# A crystal with a wanted band gap among films that contain zinc

We are given 15 films that contain zinc and need one with a band gap of 1.76 eV, to within 0.10 eV. Candidates are calculated one by one using PBEsol in the unnamed plane-wave code. For each candidate, the mean nearest-neighbour distance from earlier calculations is listed here.

| candidate | crystal structure | film | mean nearest-neighbour distance (Å) |
|---|---|---|---|
| ZnGaAgSe3(010) | Cm | 10.0 Å | 2.415 |
| Zn2GaNO2(100) | Cmc2_1 | 14.4 Å | 1.913 |
| Mg2Zn2CdS5(11-20) | R3m | 3.9 Å | 2.305 |
| HfZnBi(110) | P4/mmm | 6.8 Å | 2.758 |
| CaZnNiP2(100) | I-4m2 | 3.9 Å | 2.351 |
| Zn2NiPt(110) | Pmmm | 10.7 Å | 2.514 |
| MgZn3O4(010) | Cm | 4.9 Å | 1.894 |
| Zn4BeTe2Se3(100) | Imm2 | 8.1 Å | 2.394 |
| ZnPbO2(010) | P2_1/m | 5.5 Å | 1.927 |
| MgZn4Se4S(11-20) | R3m | 6.0 Å | 2.371 |
| ZnMoO4(001) | P2/c | 9.7 Å | 1.812 |
| Zn2Ag(10-10) | P6_3/mmc | 8.8 Å | 2.562 |
| ZnCd3Ge4N8(010) | – | 14 Å, Zn at the surface | 1.915 |
| Zn2Cd2TeS3(11-20) | P3m1 | 10.1 Å | 2.393 |
| ZnGeO3(10-11) | R-3 | 8.2 Å | 1.825 |

Earlier results for films that contain zinc show that those with a larger mean nearest-neighbour distance mostly have a smaller band gap. This guides the choice of the next candidate. The first candidate is ZnCd3Ge4N8(010), whose band gap comes out as 1.05 eV. Too low, then. Next is ZnGeO3(10-11), whose mean nearest-neighbour distance of 1.825 Å is smaller, and it yields 1.75 eV. With this crystal the search ends after two runs.